### A search over crystals with the wurtzite structure for a given lattice parameter c

Which of these 12 crystals with the wurtzite structure has a lattice parameter c of 6.338 Å, within 0.070 Å? To find out, I calculate the lattice parameter c for one candidate at a time with rSCAN in GPAW 26.7.0.

We already know the mean atomic mass of all the candidates. They are listed here:

```
candidate,mean atomic mass (u)
SnC,65.4
SiGe,50.4
SiC,20.0
InN,64.4
BN,12.4
InP,72.9
GeC,42.3
ZnO,40.7
ZnSe,72.2
BP,20.9
AlN,20.5
MgTe,76.0
```

Earlier results for crystals with the wurtzite structure show that those with a higher mean atomic mass mostly have a larger lattice parameter c, so I used that to guide the choice.

Starting with BN, the result was 4.198 Å. The result lies below the target. The next candidate was SnC, with a higher mean atomic mass of 65.4 u, and it gave 5.821 Å. That is too low, so the next candidate has a higher mean atomic mass: MgTe, with 76.0 u. It gave 7.459 Å. Drawing a straight line through the last two results, the target should lie near a mean atomic mass of 68.7 u. The closest remaining candidate is ZnSe (72.2 u), which gave 6.560 Å. To answer your question: we did not find a match. The rule guiding the search, together with what we have computed, puts the mean atomic mass of the wanted crystal somewhere from 65.4 u to 72.2 u. None of the candidates we have not yet tried lies in that window. The nearest result was that of ZnSe, with 6.560 Å.